The task: find the biaxial strain in the (111) plane at which MgO (rock salt) has an isotopically pure lattice thermal conductivity at 300 K of 74.4 W/(m K), give or take 2.0 W/(m K). Each trial is a PBEsol calculation run in VASP. Keep in mind that results can be obtained for -1, 0, +1 and +2 % only, so those are the settings we can check.

As a starting point we take 0 %, which gives 64.0 W/(m K). Since the result is too low and one point says nothing about the trend, we also try +2 %. This gives 45.0 W/(m K). A linear estimate from the last two runs puts the target at roughly -1.1 %. The nearest setting we can use is -1 %, which gives 75.8 W/(m K). The result falls within the tolerance, so the search is finished after three runs.